Which biaxial strain in the (001) plane gives In2SiGeO7 (Cm) a minimum direct gap of 2.326 eV, within 0.020 eV? Runs with PBEsol in VASP 6.6.1 settle it. Runs are possible only at the following settings: 0, +1.2, +2.4 and +3.6 %.

The first run, at 0 %, gives 2.472 eV. Starting at the extreme setting left a value that is too high. Every remaining setting lies on one side. The next run uses +2.4 % and gives 2.214 eV.

A linear estimate from the last two runs puts the target near +1.4 %. The closest setting, +1.2 %, gives 2.340 eV. This meets the target of 2.326 eV within the tolerance, and the search ends after three runs.

Below are the runs in sequence, as described above.

| strain (%) | minimum direct gap (eV) |
|---|---|
| 0 | 2.472 |
| 2.4 | 2.214 |
| 1.2 | 2.340 |